### Finding the thickness of a film with (10-10) faces that gives CoPdSn2 (P-3m1) a chosen mean nearest-neighbour distance

This section looks for the thickness of a film with (10-10) faces that gives CoPdSn2 (P-3m1) a mean nearest-neighbour distance of 2.554 Å, allowing a tolerance of 0.002 Å. The calculations were carried out with PBEsol in GPAW. For this part of the report, the only settings that could be modelled were 3.4, 6.8, 10.2 and 13.6 Å.

Starting at 3.4 Å gives a value of 2.516 Å. The first run used the setting at one end of the available range, and the value it gave was too low. This meant that only the settings on one side of it were left to try, so the next run used 10.2 Å, which gave 2.553 Å. This is close enough to 2.554 Å to meet the tolerance, and so the search ended.